The aim was to find the biaxial strain in the (001) plane at which the band gap of GaCuI4 (I-4) reached 3.102 eV, within 0.007 eV. Each run was a GLLB-SC calculation in GPAW. The structures used here had first been relaxed with PBEsol. The calculations could be set up only at the following settings: 0, +0.75, +1.5 and +2.25 %.

The starting point was +0.75 %, where the value came out as 3.052 eV.
The value was below the target. With only one run the direction was unknown, so a second run followed at +2.25 %, giving 3.122 eV.
The straight line through the two latest points met the target at about +1.82 %. At +1.5 %, the nearest available setting, the result was 3.087 eV.
Since +1.5 % and +2.25 % are neighbouring settings and their results enclosed 3.102 eV, no further runs were possible. Neither was within the tolerance. The closest value, 3.087 eV, came from +1.5 %, and a straight line between the two results reached the target at about +1.82 %.

The table below gives the full list of runs described above, ordered as they were made.

| strain (%) | band gap (eV) |
|---|---|
| 0.75 | 3.052 |
| 2.25 | 3.122 |
| 1.5 | 3.087 |